Using GPAW with local orbitals at the LDA level, I search 11 crystals of four elements for an effective electron mass of 0.247 mₑ, with a tolerance of 0.008 mₑ, calculating one candidate at a time. The geometries come from an earlier relaxation with rev-vdW-DF2, not from the method used for the properties. From earlier calculations, I have the following values of band gap for the candidates.

| candidate | band gap (eV) |
|---|---|
| GeBiSb3S7 (P3m1) | 0.34 |
| GeBi2Sb2S7 (P-3m1) | 0.37 |
| Ge8Te2Se5S (Pm) | 0.44 |
| InGe2BiS5 (P3m1) | 0.68 |
| SnPbSeS (P3m1) | 0.64 |
| Ge5Sn3Se5S3 (Pm) | 0.60 |
| Ge4Te2SeS (Cm) | 0.45 |
| Ge2Sn2TeS3 (Pm) | 0.37 |
| HfSn2SeS5 (P3m1) | 0.55 |
| Ge4Te2SeS (P1) | 0.62 |
| InAgBrCl (Amm2) | 0.91 |

In earlier results for crystals of four elements, candidates with a larger band gap mostly showed a larger effective electron mass. I choose the next candidate accordingly.

I start with GeBiSb3S7, whose effective electron mass comes out as 0.204 mₑ.

The result falls short of the target. I therefore choose Ge8Te2Se5S, whose band gap is larger at 0.44 eV, and obtain 0.214 mₑ.

Too low. A crystal with a larger band gap comes next, namely HfSn2SeS5 at 0.55 eV, which gives 0.455 mₑ.

Following a straight line through the last two results, the target should lie near a band gap of 0.46 eV. The closest remaining candidate, Ge4Te2SeS (Cm) at 0.45 eV, gives 0.246 mₑ.

I therefore take this crystal as the one I was looking for, since its result meets the target within the tolerance. In total I made four runs.